At which share of W replaced by Nb does the lattice parameter a of WMoSe2S2 (P-6m2) reach 3.23 Å, within 0.01 Å? Calculations with rev-vdW-DF2 in VASP 6.6.1 answer this. Runs are possible only at 0, 33.3, 66.7 and 100 %.

Run 1 at 100 %: 3.31 Å. The value from the first run, made at an end of the range, is too high. The settings left all lie on one side. The next run uses 33.3 % and yields 3.26 Å. Since the last step fell short, the next run goes on to 0 % and gives 3.23 Å. With this result inside the tolerance, the search for 3.23 Å is complete.